A search among single layers for a chosen electron affinity

I sought, among 10 single layers, a crystal with an electron affinity of 4.91 eV within 0.09 eV. The electron affinity was computed with PBE+D3 in SIESTA, one candidate at a time.

From earlier calculations, the band gap of each candidate is already known. I list these values in the following table.

| candidate | band gap (eV) |
|---|---|
| InBr3 | 2.814 |
| Sb2S3 | 0.767 |
| Sb2Te3 | 0.795 |
| Sb2Se3 | 0.846 |
| MgCdI4 | 2.397 |
| MgCdCl4 | 4.343 |
| MgCl2 | 6.278 |
| In2S3 | 1.059 |
| SnO | 2.423 |
| InAgI4 | 0.695 |

My choice is guided by earlier results for single layers, in which those with a larger band gap mostly show a smaller electron affinity. A first calculation, for InBr3, gives 4.36 eV. Too low. The next choice is therefore MgCdI4, with a smaller band gap of 2.397 eV. Its result is 3.75 eV. Against the tendency I had assumed, MgCdI4 moves the value away from the target. This shows that the band gap does not determine everything. The search continues. As the value is too low, I went on to InAgI4, whose band gap of 0.695 eV is smaller. The calculation gives 4.87 eV. This is the crystal I was looking for, so the search ends here, after three runs.